Picking a crystal by its elastic constant C44 from crystals that contain lanthanum

Which of 10 crystals that contain lanthanum has an elastic constant C44 of 31.42 GPa, within 2.00 GPa? The elastic constant C44 is calculated with PET-MAD-S 1.6 in UPET, one candidate at a time.

Earlier calculations give the following volumes per atom for the candidates.

```
candidate    structure  volume per atom (Å³)
LaAlInN3          P3m1                12.836
LaGaPt           P-62m                21.966
LaZn3Si2        P6/mmm                18.119
La3PbC           Pm-3m                28.164
La4SbP3          Pm-3m                29.333
LaCuNCl            R3m                22.913
LaPt2      cubic Laves                20.027
LaB5C             P4mm                 9.889
LaB6             Pm-3m                10.376
LaSb         rock salt                35.095
```

In earlier results for crystals that contain lanthanum, volumes per atom and elastic constants C44 mostly move in opposite directions: a larger volume per atom, a lower elastic constant C44. The selection follows this trend. We start with LaAlInN3 and obtain 53.52 GPa. Above the target. Next is LaPt2, whose volume per atom is larger at 20.027 Å³, with a result of 52.38 GPa. Too high, so next comes a crystal with a larger volume per atom: La3PbC, at 28.164 Å³. It gives 37.37 GPa. The linear estimate is a volume per atom of about 31.390 Å³. Of the remaining candidates, La4SbP3 comes closest with 29.333 Å³, and it gives 30.92 GPa. This crystal matches the target value 31.42 GPa, so the search stops after four runs.